## Matching a target minimum direct gap within a set of crystals that contain tungsten

Here the aim was a minimum direct gap of 0.93 eV, within 0.02 eV, among 12 crystals that contain tungsten. Each candidate was calculated in turn at the rVV10 level in the unnamed code.

For each candidate, the table below lists the volume per atom from earlier calculations.

```
candidate	structure	volume per atom (Å³)
WMoTe4	P-3m1	26.599
W2TeSe3	C2/m	22.799
WMo3S8	Imm2	18.556
WMoSeS3	Pm	19.227
WMoTe4	Cm	26.732
W2Mo3Se7S3	Cm	20.521
W2TeS3	P3m1	20.343
WMo3Te8	P-6m2	26.596
W2Mo2Te5Se2S	Cm	24.265
WMo3Te4Se4	P3m1	23.848
W2SeS3	P3m1	19.253
WMoSeS3	P3m1	19.237
```

For crystals that contain tungsten, earlier results indicate that the minimum direct gap is mostly smaller where the volume per atom is larger. This served as a guide in the search.

We began with WMoSeS3 (Pm), whose minimum direct gap comes out as 1.41 eV. Next, WMo3Te8 was chosen for its larger volume per atom of 26.596 Å³, since the previous value was too high. It yields 0.86 eV. With the value below the target, we turned to W2Mo2Te5Se2S, whose volume per atom is smaller at 24.265 Å³, giving 0.86 eV. Next, W2TeSe3 was chosen for its smaller volume per atom of 22.799 Å³, since the previous value was too low. It yields 1.13 eV. Assuming a linear relation between the last two points, the target corresponds to a volume per atom of roughly 23.885 Å³. Among the candidates left, WMo3Te4Se4 is closest at 23.848 Å³, and it yields 0.90 eV. With the results in hand and the search rule applied, the wanted crystal is expected to have a volume per atom between 22.799 Å³ and 23.848 Å³. Among the candidates not yet tried, none lies in that range, and the search therefore ends here. The closest value was found for WMo3Te4Se4, namely 0.90 eV.